The biaxial strain in the (0001) plane at which Y (hcp) reaches the wanted in-plane stress

We looked for the biaxial strain in the (0001) plane that brings the in-plane stress of Y (hcp) to 0.993 GPa, with a tolerance of 0.200 GPa, using r2SCAN in VASP. Our choice was restricted to the settings we could actually run, which were -2, -1, +1 and +2 %.

At -1 %, the result is -0.972 GPa.

So far the value is too low. We know that more stretching needs more tensile stress, so the next step was +1 %, which gave 0.934 GPa. We stopped here, since this result is within the tolerance. In total the search took two runs.